**Determination of the biaxial strain in the (0001) plane at which AlIn4P5 (R3m) attains a target volume per atom**

The aim was to find the biaxial strain in the (0001) plane for which the volume per atom of AlIn4P5 (R3m) equals 24.484 Å³ to within 0.050 Å³. To this end, PBE calculations were run with Quantum ESPRESSO 7.5. No runs can be carried out except at -3, -2, -1 and 0 %.

The search was started at 0 %. The result was 25.208 Å³. A value that is too high has been obtained up to this point. Since stretching a crystal usually gives it more volume, the setting -1 % is selected next, and the result is 24.845 Å³. According to a straight line through the last two runs, the target lies at about -2.0 %. The closest setting available, -2 %, gave 24.483 Å³. This lies within the tolerance, and the search is ended.

In the table below, each run described above is given in the order of execution.

| strain (%) | volume per atom (Å³) |
|---|---|
| 0 | 25.208 |
| -1 | 24.845 |
| -2 | 24.483 |